The pressure at which ZrHfCN (P4/mmm) reaches a target density

We determine the pressure at which ZrHfCN (P4/mmm) has a density of 10.010 g/cm³. The tolerance is 0.010 g/cm³. Calculations use PET-MAD-S 1.6 as implemented in UPET 0.3.1. Calculations are available only at 0, 1.5, 3 and 4.5 GPa.

The initial setting is 0 GPa. It yields 9.944 g/cm³. The result to date is too low. The next step follows from the fact that pressure raises the density. Setting 1.5 GPa gives 10.014 g/cm³. With this result inside the tolerance, the search stops. Interpolating the runs, we estimate that 1.41 GPa would give exactly 10.010 g/cm³.